In this exercise we look among 14 crystals that contain titanium for one with a density of states near the Fermi level of 0.64 states/eV per atom, within 0.02 states/eV per atom. The density of states near the Fermi level is calculated for one candidate at a time with PBEsol in the unnamed plane-wave code. Before starting, we gather the mean nearest-neighbour distance of each candidate from earlier calculations in the following table.

```json
[
  {"candidate": "TiAlRhIr (P4mm)", "mean nearest-neighbour distance (Å)": 2.623},
  {"candidate": "TiV3Al2C2 (P3m1)", "mean nearest-neighbour distance (Å)": 2.193},
  {"candidate": "TiMoGe (P-62m)", "mean nearest-neighbour distance (Å)": 2.577},
  {"candidate": "TiW2CN2 (P-6m2)", "mean nearest-neighbour distance (Å)": 2.153},
  {"candidate": "TiAl6Ru3 (Amm2)", "mean nearest-neighbour distance (Å)": 2.562},
  {"candidate": "TiTaAl2 (P4/mmm)", "mean nearest-neighbour distance (Å)": 2.807},
  {"candidate": "K2TiTeO6 (Amm2)", "mean nearest-neighbour distance (Å)": 2.036},
  {"candidate": "HfTiGe2 (P4/mmm)", "mean nearest-neighbour distance (Å)": 2.630},
  {"candidate": "Hf2TiTaSi4 (Pm)", "mean nearest-neighbour distance (Å)": 2.518},
  {"candidate": "TiRuWC (P-6m2)", "mean nearest-neighbour distance (Å)": 2.242},
  {"candidate": "TiMoSi4 (Amm2)", "mean nearest-neighbour distance (Å)": 2.489},
  {"candidate": "HfTiCN (R-3m)", "mean nearest-neighbour distance (Å)": 2.186},
  {"candidate": "TiMo3 (Immm)", "mean nearest-neighbour distance (Å)": 2.678},
  {"candidate": "TiTaN (P3m1)", "mean nearest-neighbour distance (Å)": 2.107}
]
```

Among crystals that contain titanium, earlier results show that the density of states near the Fermi level is mostly higher when the mean nearest-neighbour distance is larger, which gives us a sensible order in which to test the candidates.

The calculation for TiMoGe, our first candidate, yields 0.87 states/eV per atom. Because the value is above the target, we look for a smaller mean nearest-neighbour distance and take TiRuWC (2.242 Å). Its result is 0.52 states/eV per atom. Because the value is below the target, we look for a larger mean nearest-neighbour distance and take TiMoSi4 (2.489 Å). Its result is 0.63 states/eV per atom. The search among the crystals is complete, since this one meets the target of 0.64 states/eV per atom.